Which of 8 crystals of space group I4/mmm that contain sulfur has a mean nearest-neighbour distance of 3.0161 Å, to within 0.0300 Å? We calculate the mean nearest-neighbour distance with PET-OMat-S in UPET, one candidate at a time.

The mean atomic mass is already known for every candidate and is listed below.

| candidate | mean atomic mass (u) |
|---|---|
| Sc2VS4Cl2 | 37.8 |
| Mg2Sn2PbS5 | 65.4 |
| Ba2HfSe2S2 | 96.5 |
| FeCo8Se4S4 | 57.1 |
| FeCo8Se6S2 | 62.7 |
| Pb3Te2S | 151.5 |
| Hg5Te4S | 154.5 |
| Sn2Pb2Se3S | 115.1 |

Among crystals of space group I4/mmm that contain sulfur, a higher mean atomic mass has mostly gone together with a larger mean nearest-neighbour distance in earlier results, and we use this to choose.

1. We start with Mg2Sn2PbS5, whose mean nearest-neighbour distance comes out as 2.6427 Å.
2. To bring the value up, we pick Ba2HfSe2S2, whose mean atomic mass of 96.5 u is higher. This yields 2.7724 Å.
3. The value is below the target, so we turn to a crystal with a higher mean atomic mass. For Sn2Pb2Se3S, at 115.1 u, the result is 3.0164 Å.

The search is therefore over: this crystal meets the requirement.